## Finding the shear strain ε_xy that gives InPd (CsCl type) a desired energy above the undeformed crystal

The question here is at which shear strain ε_xy the energy above the undeformed crystal of InPd (CsCl type) reaches 1.7 meV/atom, within 0.2 meV/atom. Calculations with PBEsol in the unnamed plane-wave code are used to answer it. Calculations are available only at the following settings: +0.29, +0.57, +0.86, +1.14, +1.43, +1.71 and +2 %.

The search opens with a run at +1.71 %, which gives 3.6 meV/atom.

The value so far is too high. Since the energy rises as the crystal is deformed further, the next setting to try is +1.14 %, which gives 1.6 meV/atom.

This is close enough to 1.7 meV/atom to end the search, which took two runs in total.